## Pressure needed for a given minimum direct gap in SrTa2Bi2O9 (I4/mmm)

We look for the pressure that brings the minimum direct gap of SrTa2Bi2O9 (I4/mmm) to 2.45 eV, within 0.01 eV, using PBEsol calculations in VASP 6.6.1. The accessible settings are limited to 0, 2, 4 and 6 GPa.

At 0 GPa the first run gives 2.57 eV. With the first run at the edge of the range already too high, the remaining candidates all lie on one side. The next is 4 GPa, with 2.45 eV. The target 2.45 eV is met within the tolerance, and the search ends.